For Si (P6_3/mmc), we look for the biaxial strain in the (0001) plane at which the volume per atom comes to 20.425 Å³, allowing a deviation of 0.060 Å³. Each run uses PBEsol in Quantum ESPRESSO 7.5. Calculations are available only at the following settings: 0, +1.2, +2.4 and +3.6 %.

We begin at +2.4 % and obtain 20.815 Å³.
The value so far is too high. Because stretching a crystal usually gives it more volume, the next setting should lie on the side this indicates, so we try 0 %. It gives 20.006 Å³.
A straight line through the last two runs reaches the target at about +1.2 %. The nearest available setting is +1.2 %, which gives 20.405 Å³.
Since this result is within the tolerance of the target, no further run is needed.